Searching over the biaxial strain in the (001) plane to reach a target band gap for Ge4TeSe3 (Pm)

Our goal was a band gap of 0.180 eV, within 0.030 eV, for Ge4TeSe3 (Pm). The question was which biaxial strain in the (001) plane gave this, and we found out by calculation with SCAN in VASP 6.6.1. The structures used here came from an earlier relaxation with r2SCAN+rVV10. We could only run calculations at -3.6, -2.4, -1.2 and 0 %, so we limited the search to these settings.

The first run, at 0 %, gave 0.698 eV.

We had started at one end of the range, and the result there was already too high. Because no setting lay further out on that side, the search could only continue in the other direction. The next run used -2.4 % and returned 0.185 eV. That result fell within the tolerance of the target, and we ended the search after two runs.